The question was at which biaxial strain in the (0001) plane the basal-plane product of resistivity and mean free path of PdTe2 (CdI2 type) reached 12.6 ×10⁻¹⁶ Ω m², within 0.1 ×10⁻¹⁶ Ω m². We answered it with PBEsol calculations in the unnamed code. The answer had to come from runs at -0.8, 0, +0.8 and +1.6 %. Those were the only settings allowed.

The first run was at 0 %. It gave 11.9 ×10⁻¹⁶ Ω m². The value lay below the target. One run could not tell us which way to move. At -0.8 %, we got 12.6 ×10⁻¹⁶ Ω m². The target was 12.6 ×10⁻¹⁶ Ω m², and this result fell within the tolerance. The search ended.